Task: among 13 crystals that contain molybdenum, find one whose formation energy is -0.120 eV/atom, within 0.020 eV/atom. The formation energy comes from r2SCAN calculations in the unnamed plane-wave code, done one at a time. Earlier calculations give the mean nearest-neighbour distance for each candidate, as listed below.

| candidate | structure | mean nearest-neighbour distance (Å) |
|---|---|---|
| VMo | CsCl type | 2.6474 |
| Rh8Mo | I4/mmm | 2.6591 |
| NbMo3 | P4/mmm | 2.7575 |
| Nb3Co7Mo3 | R3m | 2.4697 |
| Mo2SiP | P-6m2 | 2.4592 |
| VMoGe4 | Cmme | 2.6535 |
| Mo2AlN | P6_3/mmc | 2.3150 |
| Ta3Mo3C5N | P2 | 2.2028 |
| TaNbMo2 | Cmm2 | 2.7141 |
| Zr2MoC | P6_3/mmc | 2.4634 |
| TiCo6Mo | P-6m2 | 2.4424 |
| Re3MoTe4S4 | R3m | 2.4948 |
| TaMoN2 | P6_3/mmc | 2.1930 |

Earlier results for crystals that contain molybdenum show that those with a larger mean nearest-neighbour distance mostly have a higher formation energy. This guides the choice of the next candidate.

1. The search starts with NbMo3, which gives -0.088 eV/atom.
2. Since the value is too high, TaNbMo2 is chosen next for its smaller mean nearest-neighbour distance, 2.7141 Å. It gives -0.068 eV/atom.
3. Contrary to the rule of thumb, TaNbMo2 takes the value away from the target. So the mean nearest-neighbour distance does not settle everything. The search proceeds. Since the value is too high, VMoGe4 is chosen next for its smaller mean nearest-neighbour distance, 2.6535 Å. It gives -0.092 eV/atom.
4. Joining the last two results by a straight line suggests a mean nearest-neighbour distance of about 2.5828 Å. VMo, at 2.6474 Å, is the nearest remaining candidate and gives -0.133 eV/atom.

That settles it: this is the crystal that was looked for.